Which biaxial strain in the (001) plane gives Zn5TeSe3S (Imm2) the volume per atom we want?

For Zn5TeSe3S (Imm2), which biaxial strain in the (001) plane gives a volume per atom of 22.51 Å³, within 0.04 Å³? I find out by running PBEsol calculations in VASP 6.6.1. I can only run the calculations at -1.5, 0, +1.5 and +3 %, so the answer must be picked from these settings.

Starting at +3 %, I obtain 23.28 Å³. The current result is too high. I use the fact that stretching a crystal usually gives it more volume to choose the side, and run 0 %. The result is 22.78 Å³.

The linear estimate from the last two runs is about -1.6 %. I use -1.5 %, the nearest available setting, which gives 22.50 Å³. This is within the tolerance of the target, so I stop here after three runs.